Using PBEsol in Quantum ESPRESSO 7.5, we look for the strain along [001] under uniaxial stress that brings the minimum optical phonon frequency of SrCaO4 (I422) to 166.14 cm⁻¹, within 0.90 cm⁻¹. Calculations are available at -1.5, 0, +1.5 and +3 % and at no other settings.

We start at 0 %. This gives 162.48 cm⁻¹. The result lies too low. One point alone does not show the trend, so we add a run at +3 %, which yields 148.60 cm⁻¹. The last step went the wrong way. So the next run is on the other side, at -1.5 %, and gives 166.53 cm⁻¹. This meets the tolerance, and the search finishes. An interpolation between the runs places the exact value of 166.14 cm⁻¹ near -1.36 %.